We want to find the share of Al replaced by Ti at which Al (fcc) has a density of 3.84 g/cm³, give or take 0.09 g/cm³. To get there, we run PBE in CP2K. We can only run it at 0, 25, 50, 75 and 100 %, so those are the settings to pick from.

Our first run is at 100 %, and it comes out at 4.57 g/cm³. Too high on the first try, and that was at the end of the range, so there is nothing further in that direction. We go to 75 %, which comes out at 4.26 g/cm³. If you draw a straight line through the last two points, it reaches the target near 41 %. So we go to 50 %, the closest available, and get 3.83 g/cm³. This is close enough to 3.84 g/cm³, within the tolerance, so the search is done after three runs.